For Na3LiS4 (P-3m1), runs with MS2 in GPAW were used to locate the biaxial strain in the (0001) plane that gives a minimum direct gap of 1.888 eV ± 0.010 eV. The geometries used here were obtained from an earlier relaxation with PBEsol. Results exist for the settings -2.4, -1.2, 0, +1.2 and +2.4 % only. Intermediate settings were not computed.

The first run, at +1.2 %, gives 2.089 eV. As the result exceeds the target and its dependence is not yet known, a further run is made at -1.2 %. It gives 1.962 eV. On a straight line through the last two results, the target lies at approximately -2.6 %. At -2.4 %, the closest available setting, the value is 1.886 eV. As the result falls within the tolerance, the search is complete.